Question: at which strain along [001] under uniaxial stress does the density of Sn (I4_1/amd) reach 7.374 g/cm³, within 0.006 g/cm³? Calculations with SG4 in VASP answer it. Runs are possible only at -1.2, 0, +1.2 and +2.4 %.

We start at 0 % and get 7.419 g/cm³. Because stretching a crystal usually lowers its density, a value that is too high calls for a step toward +1.2 %. That run yields 7.377 g/cm³. This meets the target of 7.374 g/cm³ within the tolerance, and the search stops.